### Choice of biaxial strain in the (100) plane to reach a specified density of states near the Fermi level for TiTa2W3 (P2/m)

This section determines, by optB88-vdW calculations in SIESTA, the biaxial strain in the (100) plane that brings the density of states near the Fermi level of TiTa2W3 (P2/m) to 1.063 states/eV per atom with a tolerance of 0.004 states/eV per atom. It should be borne in mind that the workflow permits runs at -1.2, 0, +1.2 and +2.4 % alone.

Run one is made at 0 % and gives 1.002 states/eV per atom. Since the result falls short of the target and one run alone cannot indicate the direction, a second run at +2.4 % is made. This gives 1.062 states/eV per atom. The result is within tolerance, which concludes the search.